### Pressure needed for a given lattice parameter a in Al6Sb2As3P (P3m1)

This entry records a search for the pressure at which Al6Sb2As3P (P3m1) attains a lattice parameter a of 4.09 Å to within 0.01 Å, using PET-OMat-S in UPET 0.3.1. Calculations for this entry are available only at 0, 2, 4 and 6 GPa.

A first calculation at 0 GPa returns 4.13 Å.

So far the result is too high. It is known that pressure usually shortens the lattice parameters, so 4 GPa is the natural next step, and it gives 4.05 Å.

By a linear estimate from the last two runs, the target should lie near 2.0 GPa. Using the closest available setting, 2 GPa, gives 4.09 Å.

With this the result falls inside the tolerance, so no further runs are needed.